The aim is a maximum zone-centre phonon frequency without LO shift of 596 cm⁻¹ for TaC (rock salt), within 2 cm⁻¹, and the setting to vary is the biaxial strain in the (110) plane. Each run is a PBEsol calculation in the unnamed code. My calculations are limited to the following settings: -1.5, -1, -0.5 and 0 %.

My first calculation is at 0 %. It gives 563 cm⁻¹.

My first run used a setting at one end of the range, and the value came out too low. That leaves settings on one side only, so I try -1 % next, which gives 596 cm⁻¹.

That meets the target 596 cm⁻¹ within the tolerance, and I stop.